Searching crystals that contain zinc for a given mean nearest-neighbour distance

Find which of 10 crystals that contain zinc has a mean nearest-neighbour distance within 0.0300 Å of 2.7461 Å. Each candidate is calculated in turn, using MS-PBEl in VASP 6.6.1. Each candidate's mean atomic mass is already available and is listed here.

```
candidate,mean atomic mass (u)
ZnS (zinc blende),48.7
ScZnGaO4 (R3m),34.9
ZnCd3Se4 (P-43m),89.8
ZnSe (rock salt),72.2
ZnCd3Te4 (P-43m),114.1
Zn2Ni6C (Fm-3m),55.0
ZnS (wurtzite),48.7
MgZn4O5 (I-4m2),36.6
ZnCd3S4 (P-43m),66.4
MgZn4Te5 (I-4m2),92.4
```

We are guided by earlier results for crystals that contain zinc: where the mean atomic mass is higher, the mean nearest-neighbour distance is mostly larger as well.

The calculation for ZnS (wurtzite), taken first, gives 2.3470 Å. The value is too low. Moving to a higher mean atomic mass, ZnCd3Se4 (89.8 u) gives 2.5627 Å. Since the value falls short of the target, we choose a higher mean atomic mass: ZnCd3Te4 (114.1 u), which gives 2.7416 Å. The result agrees with the target of 2.7461 Å within the tolerance, so this is the crystal sought.